Calculations with AM05 in SIESTA determine the biaxial strain in the (0001) plane at which the Fermi velocity of W2Mo (CdI2 type) comes to 8.14 ×10⁵ m/s, within 0.01 ×10⁵ m/s. All calculations use structures relaxed earlier with PBEsol. Runs can be performed at -1.5, -0.75, 0, +0.75 and +1.5 % and at no other setting.

The first run, at +1.5 %, gives 7.68 ×10⁵ m/s.

The first run sat at one end of the settings and fell short of the target. Only one side is left to search, so 0 % comes next, with 7.99 ×10⁵ m/s.

The last two runs, joined by a straight line, reach the target at about -0.73 %. The run at -0.75 %, the nearest setting, yields 8.10 ×10⁵ m/s.

The last step went the right way but not far enough, so the next run is at -1.5 %, further on. It gives 8.17 ×10⁵ m/s.

Between the neighbouring settings -1.5 % and -0.75 %, the results pass the target 8.14 ×10⁵ m/s without either coming within the tolerance. Setting -1.5 % comes closest, with 8.17 ×10⁵ m/s. By linear interpolation the target would be reached at about -1.18 %.